The question is at which biaxial strain in its plane the mean nearest-neighbour distance of CdO (single layer) comes to 2.204 Å, within 0.004 Å. The runs use PBE in GPAW 26.7.0. Only the settings -2.4, -1.2, 0, +1.2 and +2.4 % can be computed.

The search starts at -1.2 %. The result is 2.217 Å. The value so far is too high. Since stretching a crystal usually moves its atoms apart, the next setting is -2.4 %. It gives 2.206 Å. This matches 2.204 Å within the tolerance. The search stops after two runs.